Using SCAN+rVV10 in VASP, we calculate the band gap of 13 crystals of two elements one at a time until one lies within 0.2 eV of 2.3 eV. Previous calculations provide the mean nearest-neighbour distance of each candidate. The table lists them.

```
candidate          mean nearest-neighbour distance (Å)
Rh2Ir (Immm)                                      2.64
Ta3Mo (Fm-3m)                                     2.80
TeO2 (P4_12_12)                                   1.90
SiO2 (P3_221)                                     1.61
ScN (zinc blende)                                 2.11
Se2C (rutile)                                     1.69
HgS (P3_221)                                      2.37
AsS (C2/c)                                        2.24
PbO2 (rutile)                                     2.16
VSi2 (P6_422)                                     2.47
SiO2 (C222_1)                                     1.60
In2S3 (I4_1md)                                    2.43
ZnS (P6_3mc)                                      2.32
```

For crystals of two elements, earlier results link a larger mean nearest-neighbour distance to a smaller band gap in most cases. The choice of candidates follows this rule.

1. First we calculate PbO2: the band gap is 0.0 eV.
2. Since the value is below the target, the next choice is Se2C, whose mean nearest-neighbour distance is smaller at 1.69 Å. The result is 2.4 eV.

The result matches the target of 2.3 eV, so this is the crystal sought. The search ends after two runs.